The question is which pressure brings the lattice parameter c of CrSi2 (P6_222) to 6.304 Å within 0.002 Å. It is answered by runs with PET-OMAD-S in UPET. Runs are possible only at 0, 1.5, 3 and 4.5 GPa.

The first run is at 0 GPa and gives 6.317 Å.

So far the value is too high. It is known that pressure usually shortens the lattice parameters. This points to 1.5 GPa as the next setting. The result is 6.303 Å.

This is within the tolerance. The search ends.